## FeNiPt2 (P4/mmm): finding the share of Ni replaced by Ag that gives a chosen lattice parameter a

The target is a lattice parameter a of 5.56 Å for FeNiPt2 (P4/mmm), to within 0.01 Å. Runs with MACE-MPA-0 in MACE at different values of the share of Ni replaced by Ag are used to locate it. The available settings for this search are 0, 33.3, 66.7 and 100 %, so the answer has to be taken from these alone.

The first run, at 33.3 %, gives 5.51 Å. This is too low, and a single run does not show which way to go. A second run at 0 % gives 5.47 Å. A straight line through the last two runs reaches the target at about 75 %. The nearest available setting is 66.7 %, which gives 5.56 Å. This is within the tolerance of the target, so the search ends here.